Screening of crystals of space group Fd-3m that contain nitrogen for a target lattice parameter a

Calculations with r2SCAN in the unnamed plane-wave code are made, candidate by candidate, to find which of 8 crystals of space group Fd-3m that contain nitrogen reaches a lattice parameter a of 8.2420 Å within 0.0500 Å.

The table below lists the known mean atomic mass of each candidate.

```json
[
  {"candidate": "ScInN2", "mean atomic mass (u)": 46.95},
  {"candidate": "Ge3N4", "mean atomic mass (u)": 39.13},
  {"candidate": "Sr2NF", "mean atomic mass (u)": 52.06},
  {"candidate": "Si3N4", "mean atomic mass (u)": 20.04},
  {"candidate": "Sn3N4", "mean atomic mass (u)": 58.88},
  {"candidate": "Zr3N4", "mean atomic mass (u)": 47.10},
  {"candidate": "Ni3N4", "mean atomic mass (u)": 33.16},
  {"candidate": "Hf3N4", "mean atomic mass (u)": 84.50}
]
```

A trend is known from earlier results for crystals of space group Fd-3m that contain nitrogen: a higher mean atomic mass mostly goes with a larger lattice parameter a. It is applied here to guide the choice.

A value of 9.1592 Å is calculated for the first candidate, ScInN2.

With the result too high, Ni3N4 is calculated next, as its mean atomic mass of 33.16 u is lower. The value obtained is 7.9089 Å.

A linear estimate from the last two results places the target at a mean atomic mass near 36.83 u. The closest remaining candidate is Ge3N4, at 39.13 u, which yields 8.2153 Å.

This crystal is therefore the one sought, and the search ends after three runs.